### Adjusting biaxial strain in the (100) plane to reach a set density for Ta2O5 (Cmmm)

Runs with PBEsol in VASP are used to locate the biaxial strain in the (100) plane at which the density of Ta2O5 (Cmmm) equals 7.580 g/cm³, within 0.010 g/cm³. Only the following settings are open for runs: -1, 0, +1 and +2 %.

The first calculation, at +2 %, yields 7.390 g/cm³. So far the value is too low. The next run uses +1 %, chosen because stretching a crystal usually lowers its density. It gives 7.486 g/cm³.

From a linear estimate through the last two points, the target lies at about 0.0 %. The nearest setting available is 0 %, which gives 7.585 g/cm³. The target was 7.580 g/cm³, and this result is within tolerance. Done.